**Tuning the minimum direct gap of BiSbTe2S (R3m) through the biaxial strain in the (0001) plane**

To find the biaxial strain in the (0001) plane at which BiSbTe2S (R3m) attains a minimum direct gap of 0.430 eV, within 0.020 eV, we performed a series of PBE+D3(BJ) calculations with VASP 6.6.1. Since runs are possible only at -2.4, -1.2, 0, +1.2 and +2.4 %, the answer is restricted to these values.

At 0 %, the initial run gives 0.526 eV. The value is above the target, but a single point cannot reveal which way to move, so a further calculation at −1.2 % was performed. It gives 0.608 eV. Drawing a straight line through the last two points suggests that the target is reached at roughly +1.4 %. At the nearest available setting, +1.2 %, the calculation yields 0.440 eV. The result is thus within the tolerance, and the search concluded after three runs in total.